### How the biaxial strain in the (001) plane was adjusted to set the band gap of Cd6HgPbSe8 (Pm)

Our goal was a band gap of 0.30 eV, within 0.01 eV, for Cd6HgPbSe8 (Pm). The question was which biaxial strain in the (001) plane gave this, and we found out by calculation with PBE in GPAW 26.7.0. Before these calculations, the crystal structures had been relaxed with PBEsol. We could only run calculations at 0, +0.5, +1 and +1.5 %, so we limited the search to these settings.

We started at 0 % and got 0.34 eV.

We had started at one end of the range, and the result there was already too high. Because no setting lay further out on that side, the search could only continue in the other direction. The next run used +0.5 % and returned 0.30 eV.

This met the target of 0.30 eV within the tolerance, so we stopped.